This part of the data set asks at which pressure the maximum atomic spin moment of Fe2Co2Ni (C2/m) reaches 2.56 μB, within 0.01 μB. The answer comes from calculations with PBE in VASP 6.6.1. Calculations exist at 0, 2.5, 5 and 10 GPa. Settings in between were not run.

The first setting tried is 0 GPa, and the result is 2.60 μB. The first run used a setting at one end of the available range, and its value came out too high. Only settings on one side of it remain, so the next run uses 2.5 GPa. It gives 2.58 μB. From a straight line through the last two points, the target lies at about 5.0 GPa. The run at 5 GPa, which is closest to that, gives 2.56 μB. Since this falls within the tolerance, the search is complete.